One at a time, candidates from 11 crystals that contain iodine are calculated with LDA (VWN) in FLEUR MaX-R8.1, until one shows a band gap of 1.61 eV within 0.20 eV. Before these calculations, the structures were relaxed with a different method, PBE.

Already available for all candidates is the mean atomic mass, listed here:

```
candidate,structure,mean atomic mass (u)
CsI,CsCl type,129.9
SrMgI4,R-3m,103.3
BaSrI2F2,Imma,86.1
KAgIBr,R3m,88.4
BaIF,P4/nmm,94.4
Li3AuI4,I4/mmm,90.7
Cs2InAgI6,Fm-3m,125.0
Rb2InAuI6,P4/mmm,124.4
Cs2InAuI6,P4/mmm,133.9
CsGeI2Br,Pmmm,107.8
RbGeI3,cubic perovskite,107.8
```

In earlier results for crystals that contain iodine, mean atomic mass and band gap have mostly moved in opposite directions, a higher mean atomic mass going with a smaller band gap. This helps decide which candidate to try.

The search starts with Cs2InAgI6, whose band gap comes out as 0.00 eV. Since the value is too low, the search turns to a lower mean atomic mass, choosing CsGeI2Br (107.8 u). It gives 1.55 eV. With this result the target is met, and the search among the crystals is complete.